**Dependence of the band gap of Si2N2O (Cmc2_1) on the biaxial strain in the (001) plane**

For Si2N2O (Cmc2_1), the biaxial strain in the (001) plane is varied until the calculated band gap equals 4.67 eV within 0.02 eV. All runs use PBEsol in the unnamed plane-wave code. Calculations are available only at the settings 0, +1, +2 and +3 %.

At 0 %, the first calculation yields 4.94 eV. First run: extreme setting, value too high. Only the settings on one side remain, so +2 % comes next. Result: 4.66 eV. This meets the target of 4.67 eV within the tolerance, and the search concludes after two runs. If the results are interpolated, the setting that gives exactly 4.67 eV is about +1.93 %.